One of 12 crystals that contain gallium is wanted with a formation energy of -0.225 eV/atom, within 0.040 eV/atom. Candidates are calculated one at a time with SevenNet-l3i5, using SevenNet. What is known beforehand is the mean atomic mass of each crystal, listed in the table below.

| candidate | structure | mean atomic mass (u) |
|---|---|---|
| Ga3AlAs4 | Pmm2 | 67 |
| AlGaAu | half-Heusler | 98 |
| AlGa3In2N6 | P3m1 | 46 |
| Ga3InN4 | C2/m | 48 |
| GaInTe2 | P2/m | 110 |
| GaIn5N6 | R3 | 61 |
| Al4GaInN6 | Cm | 31 |
| Al3Ga2N5 | R3m | 29 |
| Al2Ga3InN6 | P31m | 38 |
| YScGaInN4 | R3m | 47 |
| AlGa5As6 | P3m1 | 69 |
| Ga2CdO4 | Cc | 45 |

For crystals that contain gallium, previous calculations show that those with a higher mean atomic mass usually also have a higher formation energy, and the search makes use of this trend.

The calculation begins with YScGaInN4 and returns -0.804 eV/atom. The value lies below the target. A higher mean atomic mass is needed, and AlGa5As6, with 69 u, gives -0.363 eV/atom. The result falls short, which calls for a crystal with a higher mean atomic mass. The choice falls on AlGaAu, at 98 u, and the calculation gives -0.337 eV/atom. Since the value is below the target, the search moves to a crystal with a higher mean atomic mass, namely GaInTe2 (110 u), which gives -0.251 eV/atom. This result is close enough to the target of -0.225 eV/atom, which makes this crystal the one sought.